The band gap of crystals that contain nitrogen and the closest match to a target

Among 10 crystals that contain nitrogen, which one reaches a band gap of 1.741 eV within 0.100 eV? HSE06 calculations in VASP test one candidate at a time. Before these calculations, the structures had been relaxed with PBE.

The mean atomic mass of the candidates, known in advance, is listed below.

```
candidate,mean atomic mass (u)
Sc2AlInN4 (Cm),36.0
AlInBN3 (P3m1),32.4
YGa2B3N6 (P3m1),28.7
SrLiN (P4_2/mmc),36.2
KNaPbPN (Pmm2),62.9
ScIn2BN4 (Pm),42.7
ScAl2GaN4 (P3m1),28.1
Y3Sc2AlN6 (P3m1),39.0
Sc3AlN4 (P-6m2),27.2
AlB3N4 (P3m1),14.4
```

For crystals that contain nitrogen, earlier results link a higher mean atomic mass to a smaller band gap in most cases. The choice of the next candidate follows this trend.

The calculation for AlInBN3 comes first and yields 1.965 eV. This is too high, so the next candidate has a higher mean atomic mass: Sc2AlInN4, at 36.0 u. It gives 2.478 eV. The rule of thumb fails for Sc2AlInN4, whose result moved away from the target. The mean atomic mass does not settle the matter alone. To lower the result, a crystal with a higher mean atomic mass is taken: ScIn2BN4 (42.7 u). Its result is 1.799 eV. This crystal meets the target of 1.741 eV within the tolerance and is the one that was looked for.